## Locating a crystal with a chosen band gap among crystals of three elements

Among 8 crystals of three elements, we seek one whose band gap equals 1.9 eV within 0.1 eV. The band gap is computed with PBE+D3(BJ) in VASP 6.6.1, for a single candidate per run. The crystal structures had been relaxed with PBE before these calculations. Before the search, the mean atomic mass of each candidate is available. The values are these:

```
candidate,mean atomic mass (u)
Ga2Cu9Au (P3m1),76
Ag4SbAs (P4mm),105
GeSnO4 (P2_1/c),43
LaAlO3 (I4/mcm),43
ZnCd3O4 (C2/m),58
SnSiO4 (I4_1/amd),35
MgCdS2 (P3m1),50
BaCaF4 (R-3m),42
```

Among crystals of three elements, a higher mean atomic mass mostly goes with a smaller band gap, as earlier results show. We use this to choose which candidate to calculate.

1. We start with Ag4SbAs and obtain a band gap of 0.0 eV.
2. The value falls short of the target. A candidate with a lower mean atomic mass is ZnCd3O4 (58 u), and its result is 0.0 eV.
3. Too low. The next candidate should have a lower mean atomic mass, so we take SnSiO4, whose mean atomic mass is 35 u. Result: 1.9 eV.

This value matches the target of 1.9 eV, so the crystal is the one sought, and we stop here.